# Searching crystals that contain germanium for a given longitudinal speed of sound

Which of the 11 crystals that contain germanium has a longitudinal speed of sound of 5.6 km/s, give or take 0.1 km/s? I checked one candidate at a time with PET-OMat-S calculations in UPET 0.3.1. Here are the known values of the mean atomic mass for all the candidates.

```
candidate       structure  mean atomic mass (u)
NiPdGe2              Pmm2                    78
VMoSi2Ge2            F222                    58
TaGeC2               P3m1                    69
CoPd5Si2Ge           Amm2                    80
NiSiGe       half-Heusler                    53
HfTiSiGe               Pm                    82
AlCo4Si3Ge4         I-42m                    53
SiGe                 P2_1                    50
Ti3Co3SiGe2         P-62m                    55
Ge7Pb                Pmm2                    89
GdYGe2               Amm2                    98
```

Among crystals that contain germanium, a higher mean atomic mass has mostly gone with a lower longitudinal speed of sound in earlier results. That steered which candidate I picked next.

Ge7Pb came first and gave 4.0 km/s. That is too low, so the next candidate needed a lower mean atomic mass: VMoSi2Ge2, with 58 u. It gave 6.8 km/s. The last two results, joined by a straight line, point to a mean atomic mass of about 71 u. Among those left, TaGeC2 is closest with 69 u. Its result was 5.6 km/s. That matches the target of 5.6 km/s, so the search among the crystals ended here after three runs.